**Finding the biaxial strain in the (100) plane that gives a target density for MoB (I4_1/amd)**

Target: density of MoB (I4_1/amd) equal to 8.486 g/cm³ within 0.020 g/cm³, varying biaxial strain in the (100) plane. Method PBEsol, code VASP 6.6.1. The setting can only take the values 0, +1, +2 and +3 %.

At 0 % the result is 8.712 g/cm³. The value so far is too high. Since stretching a crystal usually lowers its density, the next setting to try is +2 %, which gives 8.482 g/cm³. That is within the tolerance of the target, so the search stops here after two runs.